# Biaxial strain in the (0001) plane and the effective electron mass of WMoSe4 (P-6m2)

Task: find the biaxial strain in the (0001) plane at which WMoSe4 (P-6m2) has an effective electron mass of 0.494 mₑ (tolerance 0.010 mₑ). Method: vdW-DF, in SIESTA 5.4.2. The geometries used here come from a relaxation with PBE+D3(BJ). The admissible settings are -1.6, -0.8, 0, +0.8 and +1.6 %, and no others.

Starting at 0 %: 0.549 mₑ.

The value is too high. One run does not give the direction, so a second run follows at -1.6 %: 0.487 mₑ. The result lies within the tolerance around the target 0.494 mₑ. The search stops after two runs.